This memo tracks a search on MnRh (CsCl type). The biaxial strain in the (001) plane is varied until the density is 9.912 g/cm³ within 0.020 g/cm³. All runs use PBEsol in VASP 6.6.1. Results can be obtained only for -2, -1, 0, +1 and +2 %.

Run 1 at 0 % gives 9.829 g/cm³.

Current result: too low. From physics, stretching a crystal usually lowers its density. So the search moves to −1 %. Result: 9.910 g/cm³.

The target was 9.912 g/cm³. This result is within the tolerance, so the search stops.